The question is at which pressure the lattice parameter a of Ga2In6Te7S (Amm2) comes to 6.8470 Å, within 0.0050 Å. The runs use TPSS in VASP 6.6.1. Calculations can be done at 0, 1, 2 and 3 GPa and at no other setting.

Run 1 is at 3 GPa. It gives 6.8006 Å.

The value is too low. We know that pressure usually shortens the lattice parameters. So we move to 2 GPa. The result is 6.8370 Å.

Right direction, too short a step. Next run further on, at 1 GPa: 6.8639 Å.

Between 1 GPa and 2 GPa there is no further setting. The target 6.8470 Å lies between their results. Neither is within the tolerance. We report 2 GPa as the closest, with 6.8370 Å. A straight line through the two results gives about 1.6 GPa.